### Selection by maximum gap near the Fermi level among antimony-doped crystals

From a set of 16 antimony-doped crystals, a crystal with a maximum gap near the Fermi level of 1.761 eV, within 0.080 eV, is to be found by successive r2SCAN calculations with VASP.

The following table lists the candidates together with their distance to the site's neighbours, taken from earlier calculations.

```json
[
  {"candidate": "SiGe3O8", "crystal structure": "Cmmm", "defect": "Sb-doped, cell of 48 atoms", "mean distance to neighbours (Å)": 1.99},
  {"candidate": "Si4SnC5", "crystal structure": "P3m1", "defect": "Sb-doped, cell of 40 atoms", "mean distance to neighbours (Å)": 2.11},
  {"candidate": "CaCd2P2", "crystal structure": "P-3m1", "defect": "Sb-doped, cell of 30 atoms", "mean distance to neighbours (Å)": 2.94},
  {"candidate": "HfSn3O8", "crystal structure": "Cmmm", "defect": "Sb-doped, cell of 24 atoms", "mean distance to neighbours (Å)": 2.09},
  {"candidate": "Si5Ge6Sn", "crystal structure": "Pm", "defect": "Sb-doped, cell of 24 atoms", "mean distance to neighbours (Å)": 2.61},
  {"candidate": "MgHfIn2O6", "crystal structure": "P-3m1", "defect": "Sb-doped, cell of 40 atoms", "mean distance to neighbours (Å)": 2.34},
  {"candidate": "CdS", "crystal structure": "zinc blende", "defect": "Sb-doped, cell of 32 atoms", "mean distance to neighbours (Å)": 2.68},
  {"candidate": "Pb2TeSe", "crystal structure": "Pm", "defect": "Sb-doped, cell of 24 atoms", "mean distance to neighbours (Å)": 3.05},
  {"candidate": "Sr2SeS", "crystal structure": "P4/mmm", "defect": "Sb-doped, cell of 32 atoms", "mean distance to neighbours (Å)": 3.19},
  {"candidate": "MoTeS", "crystal structure": "–", "defect": "Sb-doped, sheet, cell of 36 atoms", "mean distance to neighbours (Å)": 2.77},
  {"candidate": "K2SnAs2", "crystal structure": "Ibam", "defect": "Sb-doped, cell of 30 atoms", "mean distance to neighbours (Å)": 2.72},
  {"candidate": "Cd2TeSe", "crystal structure": "R3m", "defect": "Sb-doped, cell of 28 atoms", "mean distance to neighbours (Å)": 2.82},
  {"candidate": "LiPF6", "crystal structure": "R-3", "defect": "Sb-doped, cell of 32 atoms", "mean distance to neighbours (Å)": 1.89},
  {"candidate": "Ba2ZrTiO6", "crystal structure": "Fm-3m", "defect": "Sb-doped, cell of 40 atoms", "mean distance to neighbours (Å)": 2.12},
  {"candidate": "Si3Ge3N8", "crystal structure": "P31c", "defect": "Sb-doped, cell of 28 atoms", "mean distance to neighbours (Å)": 2.03},
  {"candidate": "Si5SnC6", "crystal structure": "Cm", "defect": "Sb-doped, cell of 24 atoms", "mean distance to neighbours (Å)": 2.08}
]
```

In previous results for antimony-doped crystals, the distance to the site's neighbours and the maximum gap near the Fermi level tend to move in opposite directions, so a larger distance to the site's neighbours is taken to indicate a smaller maximum gap near the Fermi level when candidates are selected. Sb-doped SiGe3O8 is calculated first and gives 2.355 eV. The value exceeds the target, so a candidate with a larger distance to the site's neighbours is chosen. For Sb-doped Ba2ZrTiO6 (2.12 Å), 1.764 eV is obtained. The target of 1.761 eV is thus met by this crystal, and no further candidates were examined.